The share of Na replaced by Li at which Na2CO3 (P6_3/mmc) reaches the wanted volume per atom

For Na2CO3 (P6_3/mmc), we want a volume per atom of 9.5 Å³ (within 0.1 Å³) and ask which share of Na replaced by Li gives it. Calculations with r2SCAN in the unnamed code were used to find out. The calculations could be done at 0, 25, 50, 75 and 100 % only.

At 25 %, the result is 11.9 Å³. The value is above the target, but from a single run we do not know in which direction to move. A second run at 50 % gives 11.8 Å³. The direction was right but the step too short. At 75 %, further along, the result is 10.7 Å³. We moved in the right direction, just not far enough. Going on to 100 % gives 9.4 Å³. We stopped here, since this result is within the tolerance. In total the search took four runs.

For reference, the following table collects every run described above in the order they were done.

| share replaced (%) | volume per atom (Å³) |
|---|---|
| 25 | 11.9 |
| 50 | 11.8 |
| 75 | 10.7 |
| 100 | 9.4 |